## Pressure as a control on the density of NiRuSi4 (R-3m)

Calculations with PBEsol in VASP serve to locate the pressure at which NiRuSi4 (R-3m) reaches a density of 5.603 g/cm³, within 0.010 g/cm³. Only the settings 0, 3, 6 and 9 GPa were available for the runs.

The search begins at 0 GPa, with a result of 5.416 g/cm³.

The value so far is too low. Since pressure raises the density, the next setting is 3 GPa, which gives 5.512 g/cm³.

A straight line through the last two runs reaches the target at about 5.8 GPa. The nearest available setting is 6 GPa, which gives 5.601 g/cm³.

With this value inside the tolerance, the search stops after three runs.